**Tuning the band gap of ZnAl2O4 (spinel) by biaxial strain in the (001) plane**

This section reports on a search for the biaxial strain in the (001) plane at which ZnAl2O4 (spinel) attains a band gap of 4.01 eV, with a tolerance of 0.02 eV. All runs use LDA in SIESTA. Before the present calculations, r2SCAN had been used to relax the crystal structures. The available settings are limited to -2.4, -1.2, 0, +1.2 and +2.4 %, and calculations at intermediate values are not possible.

The initial run was made at 0 % and produced 4.19 eV. To determine the direction of change, given that the value is too high, a second run was made at −2.4 %. It produced 4.34 eV. On a straight-line estimate through the last two results, the target lies at about +2.9 %. The next run was therefore made at +2.4 %, the nearest possible setting, and gave 4.00 eV. This lies within the tolerance of the target, and the search is concluded after three runs.

The runs described above are listed below in the order in which they were carried out.

```
strain (%)  band gap (eV)
0                    4.19
−2.4                 4.34
2.4                  4.00
```